Candidates for a given formation energy among crystals that contain zirconium

The question addressed is which of 9 crystals that contain zirconium has a formation energy of -2.634 eV/atom, within 0.100 eV/atom. The formation energy is calculated one candidate at a time with PBE in VASP.

For each candidate, the volume per atom has been determined in earlier calculations. These values are collected in the table below.

```
candidate            volume per atom (Å³)
ZrHf2Ti2N5 (Imm2)                    11.0
Zr9In14Co7 (Fm-3m)                   19.9
ZrHf2GeO8 (P2)                       13.4
Zr10Al3As3 (P-62m)                   20.2
ZrCd3 (Cu3Au type)                   21.7
ZrWO2 (P-6)                          12.1
Sr2ZrP4C (C2/m)                      22.2
Cs2ZrBr2F4 (P4/mmm)                  27.8
ZrTiO4 (P2_1)                        11.0
```

Among crystals that contain zirconium, a larger volume per atom has mostly been found together with a higher formation energy in earlier results. The choice of the next candidate is guided by this.

A first calculation was made for ZrTiO4, giving -3.204 eV/atom. Since the result was too low, ZrHf2GeO8 was chosen next for its larger volume per atom of 13.4 Å³. A value of -3.002 eV/atom was obtained. The value is too low. The search moves to a larger volume per atom. For Zr9In14Co7, with 19.9 Å³, the result is -0.317 eV/atom. The search has been concluded without a match. On the basis of the results obtained so far and the rule used to guide the search, the wanted crystal is expected to have a volume per atom between 13.4 Å³ and 19.9 Å³, but none of the untried candidates falls in that range. The closest result, -3.002 eV/atom, was obtained for ZrHf2GeO8.